Share of Hf replaced by Zr as a handle on the lattice parameter c of HfSiO4 (P2)

The goal is a lattice parameter c of 8.698 Å, within 0.003 Å, for HfSiO4 (P2). The setting to adjust is the share of Hf replaced by Zr, and each run uses PBEsol in the unnamed plane-wave code. For this exercise, the available settings are limited to 0, 33.3, 66.7 and 100 %.

The first run, at 66.7 %, gives 8.723 Å.

The value is too high. One run alone does not tell the direction, so we try 0 % next and get 8.675 Å.

From a linear estimate based on the last two runs, the target lies near 32 %. The closest setting we can use is 33.3 %, giving 8.698 Å.

This result lies within the tolerance, and the search ends here.